Using PBE+D3(BJ) in VASP 6.6.1, I look for the biaxial strain in the (10-10) plane at which the volume per atom of Al2GaInSe6 (P-3m1) equals 23.2 Å³, within 0.1 Å³. You can choose among -1.5, 0, +1.5 and +3 %, since these are the settings at which runs can be done.

My first run, at 0 %, gives 23.6 Å³.

With the value too high, I look at what we know: stretching a crystal usually gives it more volume. This points me to -1.5 %, and that run gives 23.2 Å³. The result lies within the tolerance, so I am done after two runs.